### Shear modulus screening across crystals that contain germanium

Which of these 8 crystals that contain germanium reaches a shear modulus of 58 GPa, to within 3 GPa? Candidates were calculated one by one, PET-MAD-S 1.6 in UPET 0.3.1. Each candidate already has a calculated volume per atom from earlier work. These are the values:

```
candidate          volume per atom (Å³)
Si3Ge3P8 (C2)                     19.50
Si2Ge3SnN8 (C2)                   11.23
ZrGe (rock salt)                  20.40
Li4Cu3Au3Ge2 (Cm)                 16.13
Si4GeSnC2 (P3m1)                  16.68
Si3GeC2 (Cmc2_1)                  12.95
HfTiCu2Ge2 (Cmmm)                 15.18
Hf5GeN8 (R-3m)                    12.62
```

Among crystals that contain germanium, a larger volume per atom has mostly gone with a lower shear modulus in earlier results, so the search uses that. The first run, for ZrGe, gives 33 GPa. Too low, so next a crystal with a smaller volume per atom: Si4GeSnC2 (16.68 Å³), which gives 59 GPa. This crystal meets the target within the tolerance. Total: two runs.